Search over biaxial strain in the (001) plane for a target band gap in ZrHf3O8 (P1)

At what biaxial strain in the (001) plane does the band gap of ZrHf3O8 (P1) come to 4.024 eV, within 0.006 eV? To answer this, we carried out PBEsol calculations with GPAW 26.7.0. The setting can take only the values 0, +0.5, +1 and +1.5 %, and no other values were available for the calculations.

The first run, at 0 %, gives 4.064 eV.
Because the first run was made at an extreme setting and its value came out too high, the search can move in one direction only. With +1 %, the result is 3.995 eV.
Fitting a straight line to the last two points gives an estimate of about +0.58 %. The next run is at the nearest available setting, +0.5 %, and gives 4.026 eV.
This value is close enough to the target of 4.024 eV, and no further runs are needed.